Which of 12 single layers has an electron affinity of 4.11 eV, within 0.06 eV? The electron affinity is calculated with LDA in GPAW, one candidate at a time. Before these calculations, the structures had already been relaxed with PBEsol.

Earlier calculations already give the band gap of each candidate. The table below lists them.

| candidate | band gap (eV) |
|---|---|
| MnBi2Se4 | 0.4 |
| MgCdI3Cl | 2.2 |
| KBiCl4 | 2.6 |
| ZrSeS | 0.5 |
| PbO | 2.6 |
| AgBiCl4 | 1.4 |
| BiSb3Se6 | 0.5 |
| Al2PN | 1.0 |
| ZrTiSeS2O3 | 0.4 |
| BiSb3Te4Se2 | 0.6 |
| ZrHf4Se10 | 0.3 |
| MoS2 | 1.8 |

The choice of candidates draws on a trend seen in single layers. There, a larger band gap mostly goes with a smaller electron affinity.

The search opens with ZrHf4Se10. Its electron affinity is 5.33 eV. The result is too high. The next pick is AgBiCl4, with a larger band gap of 1.4 eV. It returns 4.81 eV. That is too high, so the next candidate should have a larger band gap. The choice is MgCdI3Cl, whose band gap is 2.2 eV. It gives 4.10 eV. It lies within the tolerance, so this is the crystal that was sought. The search took three runs.